The question is at which pressure the band gap of MoTe4Br (P-1) reaches 1.787 eV, within 0.010 eV. This is answered by calculations with PBE0@PBE in GPAW. Geometries were taken from a previous relaxation with r2SCAN+D3(BJ). It should be kept in mind that calculations are possible at 0, 1, 2 and 4 GPa and at no other settings.

A first calculation was made at 2 GPa, giving 1.713 eV.

Because the value lies below the target and the direction is unknown after one run, a run at 4 GPa followed. It gives 1.577 eV.

From a straight line through the two most recent results, the target should be met near 0.9 GPa. The run was made at 1 GPa, the nearest possible setting, giving 1.785 eV.

With this, the tolerance is satisfied and the search was stopped.